The aim is a crystal among 11 crystals of two elements whose transverse speed of sound is 3.555 km/s, within 0.100 km/s. The transverse speed of sound is obtained with PET-MAD-S 1.6 in UPET for one candidate after another. The table lists the known mean atomic mass of every candidate.

```
candidate           mean atomic mass (u)
CaAl2 (P6/mmm)                     31.35
Hf6Ta (I4/mmm)                    178.84
Si3Ge (P3m1)                       39.22
SiGe (wurtzite)                    50.36
Zr5As4 (P6_3/mcm)                  83.98
Si5Pb3 (Cm)                        95.25
LaSn3 (Cu3Au type)                123.76
SiSn5 (P-3m1)                     103.61
Ta2S5 (I4/mmm)                     74.60
Ta3Mo5 (Pmmm)                     127.82
AuPt3 (Cu3Au type)                195.55
```

Among crystals of two elements, a higher mean atomic mass has mostly gone with a lower transverse speed of sound in earlier results. The search uses this to pick the next candidate. The first candidate is Hf6Ta, with a transverse speed of sound of 1.580 km/s. This is too low, so a crystal with a lower mean atomic mass is next: Ta2S5, at 74.60 u. It gives 2.491 km/s. Too low, so the search moves to a lower mean atomic mass. CaAl2, with 31.35 u, gives 4.101 km/s. A linear estimate from the last two results gives a mean atomic mass of about 46.02 u. Of the remaining candidates, SiGe (50.36 u) is closest. It yields 3.542 km/s. The crystal matches the target of 3.555 km/s. The search ends after four runs.